The aim is a minimum direct gap of 2.18 eV for ZnHgSnS4 (I-4), with a tolerance of 0.01 eV. The required strain along [110] under uniaxial stress is located by a series of HSE06@PBE calculations in GPAW. The crystal structures had previously been relaxed with PBEsol. The settings considered here are restricted to -4.5, -3, -1.5 and 0 %.

The search is begun at 0 %, where 2.25 eV is found. The first calculation used the setting at one end of the range and gave a value above the target. The search was accordingly restricted to the remaining side, where -3 % yielded 2.11 eV. A linear estimate from the last two runs places the target near -1.5 %. The closest setting available is -1.5 %, and it yields 2.18 eV. With this value, the target of 2.18 eV is met within the tolerance, so the search was ended after three runs.